Among 9 crystals of space group P3m1, the workflow seeks one with a maximum zone-centre phonon frequency without LO shift within 20 cm⁻¹ of 592 cm⁻¹, calculating the maximum zone-centre phonon frequency without LO shift with MACE-MPA-0+D3(BJ) in MACE for one candidate at a time. From earlier calculations, the candidates have the following values of volume per atom:

| candidate | volume per atom (Å³) |
|---|---|
| ScAl2InN4 | 12.55 |
| BaSiN2 | 16.54 |
| GaTlS2 | 24.68 |
| Al4Se3S | 23.70 |
| ZrHfVS6 | 20.06 |
| La2LuYO6 | 14.63 |
| GaBP2 | 15.16 |
| Zn3Hg3Te5S | 30.35 |
| Al3Ga5Se8 | 24.74 |

Earlier results for crystals of space group P3m1 indicate that those with a larger volume per atom mostly have a lower maximum zone-centre phonon frequency without LO shift, and the search uses this. Starting with Zn3Hg3Te5S, the result is 258 cm⁻¹. Too low. A candidate with a smaller volume per atom is next, ZrHfVS6 (20.06 Å³), which gives 345 cm⁻¹. Next, with a smaller volume per atom: La2LuYO6 (14.63 Å³), giving 578 cm⁻¹. The search stops here, since this crystal matches 592 cm⁻¹.